Selection of a crystal with a given band gap from crystals of two elements

Using VASP and RS-DDH, the band gap is calculated for candidates from a set of 13 crystals of two elements, one at a time, until a value within 0.200 eV of 1.551 eV is found. Structures used in these calculations had been relaxed with r2SCAN. For guidance, the previously known mean atomic mass of each candidate is listed.

```
candidate        mean atomic mass (u)
SiO2 (P6_222)                    20.0
HfS2 (Pca2_1)                    80.9
AlN (P4_2/mnm)                   20.5
TiO2 (C2/m)                      26.6
AlP (P4_2/mnm)                   29.0
MoN2 (P6_3/mmc)                  41.3
SnO2 (C2/m)                      50.2
HfSe2 (Pca2_1)                  112.1
TiO2 (Pbca)                      26.6
TiO2 (Fd-3m)                     26.6
GaS (Pnnm)                       50.9
Ga2O3 (R-3c)                     37.5
TeO3 (R-3c)                      43.9
```

Earlier results for crystals of two elements show that those with a higher mean atomic mass mostly have a smaller band gap. This guides the choice of candidates.

Starting with TiO2 (Fd-3m), the calculation yields a band gap of 6.349 eV. To lower the result, GaS is chosen, whose mean atomic mass is higher (50.9 u). Its value is 2.796 eV. The value is too high. HfS2, with its higher mean atomic mass of 80.9 u, is calculated next and yields 1.735 eV. The value lies within the tolerance around the target of 1.551 eV, so this crystal is the one sought.